The density of LaAl2BiO6 (R32) as a function of biaxial strain in the (0001) plane: search for the target value

Sought is the biaxial strain in the (0001) plane at which LaAl2BiO6 (R32) has a density of 7.220 g/cm³, within 0.020 g/cm³. Calculations with MACE-MPA-0 in MACE 0.3.16 are used. Only -1, 0, +1 and +2 % are supported as settings for new runs.

At +2 %, a value of 7.159 g/cm³ is obtained. It is known that stretching a crystal usually lowers its density. With the current value too low, +1 % was therefore chosen next, and 7.264 g/cm³ was obtained. The search ends without a match. The results for +1 % and +2 %, which are adjacent settings, bracket 7.220 g/cm³, yet both fall outside the tolerance. +1 % comes closest, at 7.264 g/cm³. Linear interpolation places the target at roughly +1.4 %.